# Screening crystals of space group Fm-3m for a target volume per atom

Using r2SCAN+D3(BJ)-ATM in the unnamed plane-wave code, we calculate the volume per atom of 11 crystals of space group Fm-3m in sequence until one reaches 15.7 Å³ within 0.9 Å³.

For all candidates, the mean atomic mass is available beforehand:

\begin{tabular}{lr}
\hline
candidate & mean atomic mass (u) \\
\hline
Ba2TaAlO6 & 58 \\
Sr2HfGeO6 & 52 \\
Sr2HfSiO6 & 48 \\
Cs2PtBr6 & 104 \\
AlCu7 & 59 \\
Ba2TaBiO6 & 76 \\
Sr2TaAlO6 & 48 \\
Sr2NbAlO6 & 39 \\
Sr2NbGaO6 & 43 \\
Sr2HfSnO6 & 57 \\
Cs2SeBr6 & 92 \\
\hline
\end{tabular}

Guided by earlier results for crystals of space group Fm-3m, in which the volume per atom is mostly larger where the mean atomic mass is higher, the search proceeds accordingly.

Starting with Cs2SeBr6, we obtain a volume per atom of 34.6 Å³.

Too high: the next candidate needs a lower mean atomic mass. Sr2TaAlO6, at 48 u, yields 11.7 Å³.

Drawing a straight line through the last two results suggests a mean atomic mass near 56 u. The nearest remaining candidate is Sr2HfSnO6 (57 u), giving 13.6 Å³.

This is too low, so a crystal with a higher mean atomic mass follows: AlCu7, with 59 u. It gives 11.6 Å³.

The rule of thumb fails for AlCu7, whose result moved away from the target. The mean atomic mass alone does not decide the outcome. To raise the result, the search moves to a higher mean atomic mass with Ba2TaBiO6 (76 u), which gives 15.8 Å³.

After five runs, this crystal is identified as the one sought.